Among 9 crystals of three elements, a crystal with a minimum direct gap of 2.10 eV, within 0.05 eV, was sought by calculating the minimum direct gap of one candidate after another with PBEsol in VASP 6.6.1.

Each candidate's mean atomic mass, which is known in advance, appears in the following table.

| candidate | structure | mean atomic mass (u) |
|---|---|---|
| Sr2PBr | R-3m | 71.5 |
| LiGaTe2 | I-42d | 83.0 |
| BaTiO3 | P3m1 | 46.6 |
| Al2H2C | I-4m2 | 13.6 |
| VInO4 | I4_1/amd | 38.3 |
| Ge3SnO8 | C2 | 38.7 |
| RbTlTe | Pnma | 139.1 |
| Sb3AsS3 | R3m | 76.6 |
| K3InCl6 | Fm-3m | 44.5 |

The choice was guided by earlier results for crystals of three elements, in which a higher mean atomic mass usually accompanied a smaller minimum direct gap.

For Ge3SnO8, the first crystal calculated, the minimum direct gap is 2.75 eV. Too high a value calls for a higher mean atomic mass, so Sr2PBr, with 71.5 u, follows and gives 1.50 eV. The straight line connecting the two most recent results reaches the target at a mean atomic mass of about 55.8 u, so BaTiO3, with 46.6 u, is calculated next. It gives 2.12 eV. BaTiO3 meets the target with 2.12 eV, after three runs.